Among 9 sulfur-doped crystals, which one has a substitution energy of 2.452 eV to within 0.200 eV? I find out by calculating candidates one by one with r2SCAN, in the unnamed code. From earlier calculations, the candidates have the distances to the site's neighbours shown here.

| candidate | crystal structure | defect | mean distance to neighbours (Å) |
|---|---|---|---|
| Sr3Ti2O7 | I4/mmm | S-doped, cell of 48 atoms | 2.3300 |
| MgWO4 | P2/c | S-doped, cell of 24 atoms | 2.1670 |
| BaWO4 | I4_1/a | S-doped, cell of 24 atoms | 2.1893 |
| GaIn3BiAs3 | Amm2 | S-doped, cell of 32 atoms | 2.6950 |
| LuVO4 | I4_1/amd | S-doped, cell of 36 atoms | 2.0494 |
| ScAlN2 | C2/m | S-doped, cell of 48 atoms | 2.3638 |
| Ga2In5As5P2 | R3m | S-doped, cell of 42 atoms | 2.6058 |
| BaRuO3 | R-3m | S-doped, cell of 30 atoms | 2.3192 |
| YSc2InN4 | I-4m2 | S-doped, cell of 32 atoms | 2.5034 |

Earlier results for sulfur-doped crystals show that those with a larger distance to the site's neighbours mostly have a lower substitution energy, and I use this to guide the choice.

S-doped LuVO4 comes first and gives 4.056 eV.

Since the result lies above the target, I choose a candidate with a larger distance to the site's neighbours. It is S-doped BaWO4 (2.1893 Å), and the result is 3.063 eV.

A linear estimate from the last two results places the target near a distance to the site's neighbours of 2.2754 Å. The closest remaining candidate is S-doped BaRuO3 (2.3192 Å). It gives 2.418 eV.

So this is the crystal the search was meant to find.